The volume per atom of ZrTi3O8 (P1) as a function of biaxial strain in the (001) plane

At which biaxial strain in the (001) plane does the volume per atom of ZrTi3O8 (P1) come to 12.682 Å³, within 0.010 Å³? We answer this with calculations using SevenNet-l3i5 in SevenNet 0.13.0. Only the settings -1, -0.5, 0, +0.5 and +1 % were available for the calculations.

Starting with 0 %, we get 12.563 Å³. The value so far is too low. Since stretching a crystal usually gives it more volume, the next setting should lie on the side that corrects this, so we try +0.5 %, which gives 12.620 Å³. A linear estimate from the last two runs puts the target near +1.04 %, so we run at +1 %, the closest setting available, and get 12.683 Å³. With this result inside the tolerance, we can stop the search.